Search among crystals of three elements for a set shear modulus

There are 13 crystals of three elements. We need one with a shear modulus of 28.6 GPa within 3.0 GPa. Each candidate is run separately with PET-OMAD-S in UPET. Earlier runs already give the volume per atom for all candidates. See the table.

```
candidate  structure  volume per atom (Å³)
Si5SnC2           Cm                  16.2
PdPt5Ge3        Amm2                  15.1
BaSr3Cl8       Pm-3m                  28.5
AlCuRh2       P4/mmm                  12.7
HfSi2Ge3          Cm                  19.9
Hf5Pt3Si8         Pm                  15.9
NaGaS2         I-42d                  22.6
Al2InP3        I-4m2                  22.0
Ge2TeS          R-3m                  22.3
Y2InN3          Immm                  13.7
YNbO4           C2/c                  12.1
YTaS4           P2/c                  21.1
PtRuW2          Pmm2                  14.8
```

Guide for the choice: among crystals of three elements, a larger volume per atom has mostly come with a lower shear modulus in earlier results.

1. Start: AlCuRh2, with a shear modulus of 81.9 GPa.
2. Above target. Next candidate: HfSi2Ge3, whose volume per atom is larger at 19.9 Å³. Result: 27.7 GPa.

The target was 28.6 GPa. This crystal meets it, so the search stops.